**Searching crystals of four elements for a given band gap**

The goal: among 10 crystals of four elements, find a band gap of 0.36 eV. Within 0.08 eV is fine. The band gap comes from r2SCAN, run in VASP 6.6.1, candidate by candidate. Structures first, then these numbers. The structures were relaxed with PBEsol.

The table lists the mean atomic mass for each candidate. We have those numbers already.

```
candidate            mean atomic mass (u)
Na2ZnPbO4 (C222_1)                  47.82
Lu6AlGaC2 (P4/mmm)                 117.05
LaRh2B2C (I4/mmm)                   63.06
CdBiClO2 (Cmcm)                     77.77
MgZnSn2O6 (R3)                      42.31
Al4Co2NiIr (P4/mmm)                 59.59
BiAs3Te4Se2 (Imm2)                 110.21
Cd2Si2Sb3P (C2)                     84.66
YAlIn2N4 (P3m1)                     50.19
TiSn2BiO6 (Fm-3m)                   59.03
```

We look at earlier results for crystals of four elements. Those with a higher mean atomic mass mostly show a smaller band gap. So we choose with that in mind. Let's begin with MgZnSn2O6. We get 2.62 eV. Above target. Next is BiAs3Te4Se2, whose mean atomic mass is higher, at 110.21 u. We get 0.00 eV. Below target. Next is CdBiClO2, whose mean atomic mass is lower, at 77.77 u. We get 1.99 eV. That's above the target. We go for a higher mean atomic mass: Cd2Si2Sb3P, with 84.66 u. Result: 0.81 eV. That was four runs in total. Put the results next to the search rule and we get a window for the mean atomic mass, from 84.66 u to 110.21 u. None of the untried crystals fits in that window. The nearest value we saw was for BiAs3Te4Se2: 0.00 eV.